The aim is to find the biaxial strain in the (001) plane at which the minimum direct gap of AlInAs2 (P-4m2) equals 0.51 eV to within 0.01 eV. I use PBE calculations carried out with VASP. I could only run calculations at -1, 0, +1 and +2 %, so the answer is restricted to these settings.

My first run, at 0 %, gives 0.48 eV. The value lies below the target. With only one point I cannot tell the direction, so I try +2 % next and obtain 0.41 eV. Following a straight line through the last two runs, the target should lie near −0.9 %. The nearest available setting, −1 %, gives 0.50 eV. This matches the target of 0.51 eV within the tolerance, so I stopped the search after three runs.